The question here is which biaxial strain in the (100) plane gives Nb3Cr2N5 (C2/m) a mean nearest-neighbour distance of 2.0603 Å, to within 0.0007 Å. Calculations with MACE-MPA-0, run in MACE, are used to answer it. The possible settings for a run are limited to 0, +1.2, +2.4 and +3.6 %, so the answer has to be found among these values.

A first calculation at 0 % returns 2.0641 Å. The value obtained at the extreme setting used first is too high. This leaves only the settings on one side to be examined, beginning with +2.4 %, for which the calculation gives 2.0554 Å. A straight line through the last two runs reaches the target at about +1.0 %. The nearest available setting is +1.2 %, which gives 2.0603 Å. That is within the tolerance, and no further run is needed.